Calculations with GPAW at the PBE level are used to find the pressure at which NaPTeSe (P3m1) has a mean nearest-neighbour distance of 2.56 Å ± 0.01 Å. Runs exist for 0, 1.5, 3 and 4.5 GPa only. Other settings are not covered.

The first run, at 0 GPa, gives 2.59 Å. The current value is too high. Since pressure usually brings the atoms closer together, the next setting is 3 GPa, which gives 2.53 Å.

A linear estimate based on the last two runs gives 1.5 GPa. The closest available setting is 1.5 GPa. It yields 2.56 Å. With 2.56 Å at 1.5 GPa, the target of 2.56 Å is met after three runs.